We want the share of Mo replaced by W that brings the ionisation energy of MoTe2 (single layer) to 4.75 eV. A deviation of up to 0.01 eV is accepted. The runs use PBEsol, in the unnamed code. Calculations can be run at 0, 25, 50, 75 and 100 %, and at no other setting.

To begin, we take 25 %. This yields 4.88 eV. The value is above the target. To find out which way to move, we add a run at 75 %. This gives 4.79 eV. A straight line through the last two runs reaches the target at about 97 %. The nearest setting available is 100 %. It gives 4.75 eV. That lies within the tolerance. The search is complete after three runs.